The question is which of 13 crystals that contain boron has a formation energy of -0.204 eV/atom, within 0.040 eV/atom. The formation energy is calculated with PET-MAD-S 1.6 in UPET, one candidate at a time. For each candidate, the mean nearest-neighbour distance is known from earlier calculations and appears in the following table.

| candidate | structure | mean nearest-neighbour distance (Å) |
|---|---|---|
| In4BSb2P3 | R3m | 2.491 |
| B5P3N2 | Imm2 | 1.723 |
| InBBiAs | R3m | 2.293 |
| Al3BAs4 | Amm2 | 2.286 |
| Mo3B2 | P4/mbm | 2.194 |
| B2TeS2 | I4_1md | 2.013 |
| Sc3InB2N6 | C2 | 1.738 |
| InB3As4 | P-43m | 2.204 |
| B3SbAsN | P3m1 | 1.867 |
| InB5N6 | Cm | 1.535 |
| GaInB2Sb2P2 | P3m1 | 2.171 |
| Ta2VB6 | R-3m | 1.950 |
| ZrAlB4 | Pmmm | 1.998 |

The choice is guided by earlier results for crystals that contain boron: in these, a larger mean nearest-neighbour distance mostly comes with a higher formation energy. First, ZrAlB4 is calculated, giving a formation energy of -0.488 eV/atom. This is too low, so a crystal with a larger mean nearest-neighbour distance is next: Mo3B2, with 2.194 Å. It gives -0.401 eV/atom. Since the result falls short of the target, the next choice is InBBiAs, whose mean nearest-neighbour distance of 2.293 Å is larger. It yields 0.221 eV/atom. A linear estimate from the last two results places the target near a mean nearest-neighbour distance of 2.225 Å. The closest remaining candidate is InB3As4 (2.204 Å), which yields 0.175 eV/atom. The results so far, read with the rule that directed the search, narrow the mean nearest-neighbour distance of the wanted crystal to the range from 2.194 Å to 2.204 Å. No candidate not yet computed falls within it, so the search ends here after four runs. The best approach to the target of -0.204 eV/atom was -0.401 eV/atom, obtained for Mo3B2.